## Which of the crystals of space group C2 that contain oxygen has the wanted bulk modulus

Which of 12 crystals of space group C2 that contain oxygen has a bulk modulus of 38.7 GPa, within 5.0 GPa? We calculate the bulk modulus for one candidate at a time, using PBEsol in VASP.

Below is the formation energy of each candidate. These numbers are from earlier calculations.

\begin{tabular}{lr}
\hline
candidate & formation energy (eV/atom) \\
\hline
YScSi2O7 & -3.309 \\
Al3BiO6 & -2.517 \\
Si2GeO6 & -2.479 \\
SiGe2SnO8 & -1.906 \\
Zr2HfO6 & -3.219 \\
ScInSi2O7 & -2.808 \\
LuYSi2O7 & -3.369 \\
LaYSi2O7 & -3.308 \\
SnC2O6 & -1.162 \\
Ga3AsP2O12 & -1.986 \\
Li4YTaO6 & -2.723 \\
SiGeS2O2 & -1.345 \\
\hline
\end{tabular}

I used a trend from earlier results for crystals of space group C2 that contain oxygen. In these, a higher formation energy mostly comes with a lower bulk modulus. The search begins with Li4YTaO6. Its bulk modulus is 105.5 GPa. The value is too high, so the next crystal needs a higher formation energy. We try SiGe2SnO8 (-1.906 eV/atom) and get 14.1 GPa. From the last two results, a straight line suggests a formation energy near -2.126 eV/atom. We take Ga3AsP2O12, whose formation energy is -1.986 eV/atom. The result is 36.3 GPa. This result is within the tolerance, so the search is over. This is the crystal we wanted.